Finding the pressure that gives PdMoTe4 (P-3m1) a chosen density

Our task is to find the pressure for which the density of PdMoTe4 (P-3m1) comes to 8.137 g/cm³, allowing a deviation of 0.010 g/cm³. The calculations are done with LDA in SIESTA 5.4.2. Keep in mind that the search is limited to the settings 0, 0.5, 1, 1.5 and 2 GPa, because runs can only be carried out at these.

Our first calculation is at 0 GPa. The result is 8.058 g/cm³.

The result so far is too low. Since pressure raises the density, the next setting should lie on the side that corrects this, so we ran 0.5 GPa, which gave 8.130 g/cm³. This result meets the target within the tolerance, so we stopped the search at this point.